## Selecting from crystals that contain indium by minimum direct gap

The question here is which of 10 crystals that contain indium has a minimum direct gap of 2.9 eV, within 0.1 eV. The minimum direct gap is calculated one candidate at a time with PBE0 in VASP. Before these calculations, all structures were relaxed with LDA. For all candidates, the mean atomic mass is known in advance. The values are as follows.

```
candidate	mean atomic mass (u)
Cs2In2Br3F3 (R3m)	79.2
Sc2AlIn3N6 (P31m)	45.4
GaInN2 (P-4m2)	53.1
AlGa2In3N6 (P31m)	49.6
Cs2InBiF6 (Fm-3m)	70.4
InAs (wurtzite)	94.9
GaInSb2 (P-4m2)	107.0
Sc3InN4 (Cmmm)	38.2
GaInAs2 (P3m1)	83.6
GaInN2 (P3m1)	53.1
```

Since earlier results for crystals that contain indium show that a higher mean atomic mass mostly goes with a smaller minimum direct gap, the mean atomic mass serves as a guide in this search. The search begins with GaInSb2. Its calculated minimum direct gap is 1.3 eV. Since the value is too low, the next candidate is Cs2InBiF6, with a lower mean atomic mass of 70.4 u. Its result is 2.9 eV. The search is complete after two runs, with this crystal as the result.